### Finding the biaxial strain in the (0001) plane at which InF3 (R-3c) reaches a target volume per atom

To find the biaxial strain in the (0001) plane at which the volume per atom of InF3 (R-3c) is 14.726 Å³, within 0.030 Å³, I ran a series of calculations with PBEsol in VASP 6.6.1. Runs are possible only at -1.5, -0.75, 0, +0.75 and +1.5 %, so that is the set of settings to choose from.

I started at -0.75 % and got 14.863 Å³.

Since the value was too high and stretching a crystal usually gives it more volume, the sensible next step was -1.5 %. It gave 14.711 Å³. Since this lies within the tolerance, the search was complete after two runs.